### How the thickness of a film with (11-20) faces sets the ionisation energy of AlGaPN (P3m1)

Suppose we need the ionisation energy of AlGaPN (P3m1) to be 5.394 eV, to within 0.030 eV. At which thickness of a film with (11-20) faces does that happen? Calculations with PBEsol in VASP can tell us. Keep in mind that runs can only be done at the following settings: 3.5, 5.2, 7 and 8.7 Å.

The first calculation, at 3.5 Å, gives 5.598 eV. The first run already used a setting at the end of the range, and its value came out too high. That leaves only the settings on one side of it, so the next run uses 7 Å. It gives 5.289 eV. The runs at 3.5 Å and 7 Å enclose the target, so we try 5.2 Å between them. The result is 5.379 eV. This result is close enough to the target of 5.394 eV, and the search stops here after three runs.